Finding a wanted bulk modulus among crystals of space group Fmm2 that contain arsenic

The task is to find, among 16 crystals of space group Fmm2 that contain arsenic, a crystal whose bulk modulus is 45.3 GPa to within 3.0 GPa. I run PET-OMAD-S calculations in UPET for one candidate after another. The table shows the mean nearest-neighbour distance of the candidates, taken from earlier calculations.

<table>
<tr><th>candidate</th><th>mean nearest-neighbour distance (Å)</th></tr>
<tr><td>Al2GaInSb2As2</td><td>2.54</td></tr>
<tr><td>Al2In2SbAs3</td><td>2.54</td></tr>
<tr><td>CuPd5As2P2</td><td>2.37</td></tr>
<tr><td>Al8Bi2Sb3As3</td><td>2.55</td></tr>
<tr><td>Al2Ga2SbAs3</td><td>2.48</td></tr>
<tr><td>Na3As2PI2</td><td>2.73</td></tr>
<tr><td>Al2Ga2Sb3As</td><td>2.54</td></tr>
<tr><td>Al4In4Sb7As</td><td>2.66</td></tr>
<tr><td>Al8Sb7As</td><td>2.60</td></tr>
<tr><td>Cu5PdAs2P2</td><td>2.31</td></tr>
<tr><td>Ca4Li4SbAs2P</td><td>2.66</td></tr>
<tr><td>Ga2In2As3N</td><td>2.23</td></tr>
<tr><td>Al3GaSb2As2</td><td>2.53</td></tr>
<tr><td>Al2In2Sb3As</td><td>2.60</td></tr>
<tr><td>Ga2In2AsN3</td><td>2.09</td></tr>
<tr><td>In8AsP7</td><td>2.55</td></tr>
</table>

Earlier results on crystals of space group Fmm2 that contain arsenic link a larger mean nearest-neighbour distance to a lower bulk modulus in most cases, and I rely on that when picking candidates.

1. The first candidate is Al2In2Sb3As. Its bulk modulus comes out as 49.9 GPa.
2. Since the value is too high, I choose a crystal with a larger mean nearest-neighbour distance, namely Al4In4Sb7As at 2.66 Å. Its result is 47.3 GPa.

This crystal meets the requirement, so no further candidates need to be checked.